The aim is to find the biaxial strain in the (001) plane at which the density of BaCu2S2 (I4/mmm) reaches 5.809 g/cm³, within 0.020 g/cm³. Calculations with PET-MAD-S 1.6 in UPET answer this. The set of possible settings was limited to -3, -1.5, 0, +1.5 and +3 %.

Run one is at +3 %, with a result of 5.563 g/cm³. The value obtained so far is too low. Since stretching a crystal usually lowers its density, the search moves to 0 %. This run gives 5.740 g/cm³. A linear estimate from the last two points puts the target near -1.2 %. We run at -1.5 %, the closest setting available. The result is 5.847 g/cm³. Neither -1.5 % nor 0 % gives a result within the tolerance. Their results lie on opposite sides of the target of 5.809 g/cm³. The closest value is 5.847 g/cm³, from -1.5 %. Linear interpolation between them gives approximately -1.0 %.